Finding the strain along [0001] under uniaxial stress that gives SiC (P3m1) its target uniaxial stress

For SiC (P3m1), we are looking for the strain along [0001] under uniaxial stress that gives a uniaxial stress of 5.18 GPa within 1.00 GPa. Each run is a PBEsol calculation in VASP 6.6.1. Runs are only possible at -2, -1, +1 and +2 %.

First up is the run at −2 %, which gives −11.02 GPa.

So far the result is too low. Since more stretching needs more tensile stress, we moved to +1 % next, and that gave 5.26 GPa.

This meets the target of 5.18 GPa within the tolerance, and the search is finished.

By interpolation between the runs, exactly 5.18 GPa lies at about +0.99 %.